Worked example: the pressure at which GeO2 (rutile) reaches a given minimum direct gap

Here the pressure is varied until the minimum direct gap of GeO2 (rutile) lies within 0.040 eV of 1.468 eV. Every run uses PBE and the unnamed program. Runs are available at 0, 5, 10 and 15 GPa only, so the answer must be sought among these settings.

Starting at 15 GPa, the result is 1.967 eV. The opening run, at an extreme setting, gave too high a value. That leaves settings on a single side. Next is 10 GPa, with a result of 1.730 eV. A straight line through the last two runs reaches the target at about 4.5 GPa. The nearest available setting is 5 GPa, which gives 1.483 eV. We are within the tolerance, so the search is complete.